For TiNi (Cmcm), the thickness of a film with (001) faces is varied until the mean nearest-neighbour distance comes to 2.4625 Å within 0.0006 Å. Runs use Quantum ESPRESSO with LDA. Only the settings 4.6, 9.2, 13.8 and 18.4 Å are available for runs.

Starting at 9.2 Å, the result is 2.4644 Å.

The value is too high. With only one run the direction is unknown, so the next run probes 18.4 Å and gives 2.4741 Å.

The last step moved away from the target, so 4.6 Å, in the opposite direction, is tried next. It gives 2.4627 Å.

The run at 4.6 Å gives 2.4627 Å, which meets the target of 2.4625 Å. The search took three runs.

The following table gives every run in order of execution.

```
thickness (Å)  mean nearest-neighbour distance (Å)
9.2                                         2.4644
18.4                                        2.4741
4.6                                         2.4627
```